This section searches 14 crystals of three elements for a maximum zone-centre phonon frequency without LO shift of 603.62 cm⁻¹, within 20.00 cm⁻¹. Each candidate is calculated in turn with LDA in CP2K. The table shows the mean nearest-neighbour distance for each candidate. These values were obtained in earlier calculations.

| candidate | structure | mean nearest-neighbour distance (Å) |
|---|---|---|
| Y2CdSe4 | P3m1 | 2.6108 |
| CdAl2O4 | spinel | 1.9488 |
| TiSnS4 | Imma | 2.4335 |
| Ga2SeS | P-6m2 | 2.3774 |
| Sc3InN4 | Pm-3m | 2.2438 |
| Sc2BN3 | P-3m1 | 2.0493 |
| AlInAs2 | R3m | 2.4793 |
| GeSn2C | Pmm2 | 2.2033 |
| Cd4HgTe5 | R3m | 2.7944 |
| AlIn2Bi3 | P3m1 | 2.7921 |
| GaInTe2 | P-6m2 | 2.6583 |
| Cd2AsCl | P3m1 | 2.5861 |
| Al2SbAs | P4/mmm | 2.7227 |
| Al3BiO6 | R3 | 1.9105 |

Among crystals of three elements, a larger mean nearest-neighbour distance mostly goes with a lower maximum zone-centre phonon frequency without LO shift. The search uses this to pick candidates.

1. AlIn2Bi3 is calculated first. It gives 281.40 cm⁻¹.
2. This is below the target. The next crystal is Ga2SeS, whose mean nearest-neighbour distance of 2.3774 Å is smaller. It gives 350.79 cm⁻¹.
3. Too low a value calls for a smaller mean nearest-neighbour distance. The next candidate is Sc2BN3, at 2.0493 Å. The result is 762.50 cm⁻¹.
4. The straight line through the last two results points to a mean nearest-neighbour distance of about 2.1759 Å. The next candidate is GeSn2C, at 2.2033 Å. Its value is 611.03 cm⁻¹.

The target of 603.62 cm⁻¹ is reached within the tolerance. This crystal is the answer, found after four runs.